The target is an ionisation energy of 6.2 eV, with a tolerance of 0.1 eV, among 8 films with (101) faces. Each candidate is calculated separately with HSE06@PBE in GPAW. The crystal structures were relaxed with PBEsol beforehand, and these calculations use those geometries. Earlier calculations give the band gap for every candidate, listed below.

```
candidate      crystal structure                    film  band gap (eV)
In2CdSe4(101)              I-42m                  10.4 Å          1.802
SiO2(101)                 rutile                   6.8 Å          6.371
Bi2SeO2(101)              I4/mmm                   7.4 Å          2.547
Hf3S2O4(101)                   –   9 Å, S at the surface          3.608
ZrO2(101)               P4_2/nmc                  11.8 Å          5.729
Zr5S2O8(101)                   –  15 Å, S at the surface          3.540
BeO(101)                P4_2/mnm                  11.6 Å          7.250
InTlSe2(101)              I4/mcm                   5.2 Å          2.110
```

In earlier results for films with (101) faces, the band gap and the ionisation energy mostly rise together. A larger band gap therefore points to a higher ionisation energy, and that guides the choice. For Zr5S2O8(101), the first candidate, the result is 7.7 eV. Too high. The next candidate is In2CdSe4(101), whose band gap is smaller at 1.802 eV, and it gives 6.3 eV. This is close enough to 6.2 eV, and the search ends here after two runs.